**TiVO4 (I-4m2): biaxial strain in the (001) plane required for a specified in-plane stress**

For TiVO4 (I-4m2), the biaxial strain in the (001) plane is varied until the in-plane stress reaches -2.37 GPa within 0.50 GPa. All runs use r2SCAN in VASP. The set of permitted settings is limited to -1.5, -0.75, +0.75 and +1.5 %.

Starting at +1.5 %, the run returns 4.85 GPa.

The current value is too high. Since more stretching needs more tensile stress, the next run uses -0.75 %, which gives -2.26 GPa.

The result matches the target -2.37 GPa within the tolerance, so no further runs are needed.